Searching among crystals of space group Imm2 for a crystal with a chosen minimum direct gap

Among 12 crystals of space group Imm2, one with a minimum direct gap of 1.3 eV within 0.1 eV is sought. The calculations use HSE06 in VASP 6.6.1, one candidate at a time. Before these calculations, all structures were relaxed with r2SCAN.

The mean atomic mass is already known for each candidate and is listed below.

```
candidate    mean atomic mass (u)
YScGaN3                        41
AlIn2SbAs2                     88
GaInTeS2                       75
Ga2InP3                        58
Al2Ga3Sb4As                    83
Ga2Se2S                        66
Ga2InN3                        49
Al4Cu4Se7S                     59
Ga2Se3                         75
AlGaInAs3                      73
Ga2InAs3                       80
Cd2HgTe3                      135
```

Guiding the choice is a rule from earlier results for crystals of space group Imm2: as mean atomic mass rises, minimum direct gap mostly falls. The search begins with AlIn2SbAs2, which gives 0.7 eV. Since the result is too low, Ga2Se2S is chosen next for its lower mean atomic mass of 66 u, and it gives 2.5 eV. Joining the last two results by a straight line gives a mean atomic mass of about 81 u. Ga2InAs3, with 80 u, is nearest among those left and yields 0.9 eV. Too low. Next is AlGaInAs3, whose mean atomic mass of 73 u is lower, with a result of 1.3 eV. Here the result is within the tolerance around the target 1.3 eV, so this is the crystal sought.